For AlGa2InO6 (R3), the strain along [0001] under uniaxial stress is sought at which the minimum direct gap equals 2.55 eV to within 0.01 eV. The runs are done with PBEsol in GPAW 26.7.0. The crystal structures were relaxed beforehand with PBE. Runs are available only at -2, -1, 0, +1 and +2 %.

A first calculation at +1 % yields 2.40 eV. With the result too low and only one run so far, a second is made at +2 %: 2.34 eV. Because the last change moved away from the target, the next run goes to −1 % and yields 2.51 eV. By a straight line through the two latest values, the target lies at about −1.7 %. At −2 %, the nearest setting, the result is 2.55 eV. The target of 2.55 eV is met within the tolerance, and the search is complete.

Below, each run appears in the order in which it was made.

```
strain (%)	minimum direct gap (eV)
1	2.40
2	2.34
-1	2.51
-2	2.55
```